The pressure at which the mean nearest-neighbour distance of Cu3Au (Cu3Au type) reaches 2.5293 Å, within 0.0040 Å, was determined from PBEsol+D3(BJ) calculations performed with GPAW 26.7.0. The search is limited to the values 0, 5, 10, 15 and 20 GPa, at which calculations can be performed.

A value of 2.5999 Å resulted from the initial run at 0 GPa. The value obtained so far was too high. Since pressure usually brings the atoms closer together, the search moved to 5 GPa, which gave 2.5790 Å. A linear estimate from the previous two runs suggests 16.9 GPa. Accordingly, 15 GPa was chosen as the nearest available setting, yielding 2.5440 Å. Linear estimation from the last two runs gives approximately 19.2 GPa. The calculation was therefore performed at 20 GPa, the nearest setting available, and gave 2.5290 Å. Agreement within the tolerance was thereby reached after four runs, and the search was ended.